Calculations with LDA (GPAW) were run on one candidate after the other to find which of 8 crystals that contain cobalt has a net spin moment per atom of 1.20 μB, with a tolerance of 0.06 μB. For every crystal, the structure entering these calculations had first been relaxed with PBE. From earlier calculations, the density of states near the Fermi level is already known for every candidate. These values are collected below.

```
candidate         DOS within 0.2 eV of the Fermi level (states/eV per atom)
AlCo (Pmm2)                                                           0.966
AlCo2Ir (P4/mmm)                                                      1.146
MnCoPd (P3m1)                                                         1.654
Al2CoPt (P4/mmm)                                                      0.489
Co2NiRh (P3m1)                                                        1.256
MnCoPt (P3m1)                                                         1.516
MnCoNi (P3m1)                                                         1.807
CoMoGe (P-62m)                                                        1.429
```

Since, for crystals that contain cobalt, a higher density of states near the Fermi level has mostly been found together with a larger net spin moment per atom, this trend served as a guide for the choice. To begin, MnCoPd is taken, giving a net spin moment per atom of 1.75 μB. As the value is above the target, Co2NiRh is chosen next for its lower density of states near the Fermi level of 1.256 states/eV per atom, and it gives 1.16 μB. Hence this crystal is the one being looked for, and no further candidates need to be examined.